This report follows a search among 10 crystals that contain oxygen. The target is an effective electron mass of 0.241 mₑ within 0.009 mₑ, and we calculate each candidate with TPSS in VASP.

Earlier calculations provide the minimum direct gap of each candidate, listed below.

| candidate | minimum direct gap (eV) |
|---|---|
| GeO2 (Pbca) | 2.2 |
| BaSrHfSnO6 (F-43m) | 4.0 |
| AlGaIn2O6 (P-6m2) | 2.1 |
| MgO (wurtzite) | 3.5 |
| Sr2TiPbO6 (P4/mmm) | 1.0 |
| Ga4CO4 (Cmc2_1) | 2.8 |
| Ca2ZrPbO6 (P4/mmm) | 1.5 |
| SnSiO4 (P2_1/c) | 2.2 |
| BaCaTi2O6 (Amm2) | 2.3 |
| YAlO3 (cubic perovskite) | 3.5 |

Among crystals that contain oxygen, a larger minimum direct gap mostly goes with a larger effective electron mass, according to earlier results. The search uses this to pick candidates. The search begins with AlGaIn2O6. Its effective electron mass is 0.226 mₑ. Too low. We therefore turn to GeO2, whose minimum direct gap is larger at 2.2 eV, and obtain 0.236 mₑ. With this result the crystal matches 0.241 mₑ, and the search stops after two runs.